Searching crystals of space group R3m for a given minimum direct gap

Calculations with HSEsol in VASP, done one candidate at a time, were used to find which of 8 crystals of space group R3m has a minimum direct gap of 0.357 eV, within 0.060 eV. Structures were not relaxed at this level but taken from a PBE+D3(BJ) relaxation.

Mean atomic mass is available for all candidates beforehand:

```
candidate	mean atomic mass (u)
Al2TeSe	65.13
Bi3SbTe6	151.43
ScSbTe2Se	100.18
GaInTe2	109.94
NaBiAsBr	96.70
MoSe2	84.63
BiSbTeSe2	123.26
H6CNF	5.67
```

For crystals of space group R3m, previous results show a trend: higher mean atomic mass, mostly smaller minimum direct gap. The choice of candidates follows it.

The calculated minimum direct gap of GaInTe2, the first candidate, is 0.569 eV. That is above target. Next is BiSbTeSe2, with a higher mean atomic mass of 123.26 u. Result: 0.638 eV. BiSbTeSe2 goes the wrong way relative to the trend. Mean atomic mass alone does not decide the outcome. Since the value is too high, a higher mean atomic mass is needed. Bi3SbTe6, with 151.43 u, gives 0.384 eV. This crystal meets the target within the tolerance. Total: three runs.